The task is to find, among 13 crystals that contain oxygen, a crystal whose density is 5.0 g/cm³, with a tolerance of 0.2 g/cm³. Each candidate is calculated in turn using PBE in VASP.

The candidates, with their known mean atomic mass, are listed in the following table.

\begin{tabular}{lr}
\hline
candidate & mean atomic mass (u) \\
\hline
BaCo2As2O8 (R-3) & 41.00 \\
ScMn2SbO6 (Fm-3m) & 37.26 \\
Hf2NO (R-3m) & 96.75 \\
BC2O (P222\_1) & 12.71 \\
CaCd3C4O12 (P-1) & 30.87 \\
Sr3Ni2O5 (Immm) & 46.02 \\
BaSn2PbO6 (I-42m) & 67.79 \\
CaZnRh4O8 (F-43m) & 46.08 \\
AlGaO3 (Cm) & 28.94 \\
LaYScSbO6 (R3) & 49.05 \\
RbCa4AsO3 (P-6m2) & 40.97 \\
CuScO2 (P6\_3/mmc) & 35.12 \\
TiWO5 (Pmc2\_1) & 44.53 \\
\hline
\end{tabular}

Earlier results for crystals that contain oxygen show that those with a higher mean atomic mass mostly have a higher density. This guides the choice of the next candidate.

For the first candidate, CaZnRh4O8, the density comes out at 6.3 g/cm³.

The result is above the target. We therefore move to a lower mean atomic mass and take ScMn2SbO6 (37.26 u), which gives 4.9 g/cm³.

That matches the target, 5.0 g/cm³, and the search ends here.